## Tuning the volume per atom of Si (Ia-3) through the biaxial strain in the (001) plane

Calculations with LDA in SIESTA are used to find the biaxial strain in the (001) plane at which the volume per atom of Si (Ia-3) comes to 17.328 Å³, within 0.050 Å³. The available runs cover -2, -1, 0, +1 and +2 % and nothing in between.

At 0 %, the first calculation yields 17.854 Å³.

So far the result is too high, and stretching a crystal usually gives it more volume. That points the search toward −1 %, where the value becomes 17.619 Å³.

Treating the change between the last two runs as linear, we expect the target near −2.2 %. The run at −2 %, the nearest available, gives 17.356 Å³.

The value meets the target of 17.328 Å³ within the tolerance. The search is complete after three runs.